## Setting the effective hole mass of CsSb2Se4 (P-1) through control of biaxial strain in the (001) plane

For CsSb2Se4 (P-1), the biaxial strain in the (001) plane is sought at which the effective hole mass comes to 0.62 mₑ, with a tolerance of 0.01 mₑ. Each run uses PBEsol as implemented in VASP. The available runs are restricted to the settings 0, +1, +2 and +3 %.

A first calculation at +1 % gives 0.59 mₑ.

The result lies below the target. To establish the direction, a second calculation is carried out at +3 %, which yields 0.74 mₑ.

With the target between the values obtained at +1 % and +3 %, the next run is placed at +2 %. The result is 0.62 mₑ.

With this result the target of 0.62 mₑ is met within the tolerance, and the search ends.

All calculations are collected in the following table, in order of execution.

```
strain (%)  hole mass (mₑ)
1                     0.59
3                     0.74
2                     0.62
```